Using VASP with PBEsol, we search for the pressure that gives BaTiO3 (R3m) a minimum direct gap of 2.35 eV, accepting any result within 0.02 eV of this value. Only the settings 0, 2.5, 5 and 7.5 GPa are admissible in the runs, which means that the search proceeds over these values alone.

The first run, at 0 GPa, gives 2.52 eV.

The extreme setting used in the first run produced a value that was too high, which leaves only one side of the range open. The run with 5 GPa follows and gives 2.16 eV.

A linear estimate based on the two latest runs puts the target near 2.4 GPa. Running at 2.5 GPa, the nearest available setting, we obtain 2.34 eV.

That is close enough to the target, so the search stops at this point, having taken three runs.

For reference, all runs are summarized below in the order in which they were made.

| pressure (GPa) | minimum direct gap (eV) |
|---|---|
| 0 | 2.52 |
| 5 | 2.16 |
| 2.5 | 2.34 |